**Choosing the biaxial strain in the (001) plane at which YSc4N5 (Immm) attains a required volume per atom**

We want the biaxial strain in the (001) plane at which YSc4N5 (Immm) has a volume per atom of 11.69 Å³, within 0.06 Å³. To find it, runs are made with PET-OMat-S in UPET. The choice of settings is limited to -3, -1.5, 0, +1.5 and +3 %, and no further values can be calculated.

A first calculation at 0 % yields 12.19 Å³.

The value so far is too high. Since stretching a crystal usually gives it more volume, the next setting to try is -3 %, which gives 11.65 Å³.

The value lies inside the tolerance, so the search finishes with two runs.